The search covers 11 crystals of space group Cm that contain selenium, with the goal of a Debye temperature of 192 K within 6 K. One candidate at a time is calculated with MACE-MPA-0, run in MACE. Each candidate's mean atomic mass, which is already available, is given in the table below.

```
candidate        mean atomic mass (u)
ZnPb3Se2S2                      113.6
ZnPb2Se2S                       111.6
Cu2GeSe3                         72.8
MgTiSe3                          61.8
CdPb3Te2Se2                     143.4
Mg4Zn3HgTe6Se2                   88.6
Cu4Hg2GePbSe2S6                  80.3
Zr2Sn2SeS7                       60.3
GaCd2CuSe4                       84.2
Zn4Cd2Te2SeS3                    76.4
Zr5Se3S                          80.6
```

In earlier results for crystals of space group Cm that contain selenium, candidates with a higher mean atomic mass have mostly had a lower Debye temperature. This is used here to narrow the choice.

The first candidate is Zn4Cd2Te2SeS3, and its Debye temperature comes out as 218 K. Since the last result is too high, Mg4Zn3HgTe6Se2 is chosen next for its higher mean atomic mass of 88.6 u. The calculation gives 192 K. That value is close enough to the target of 192 K, so this crystal is the one sought.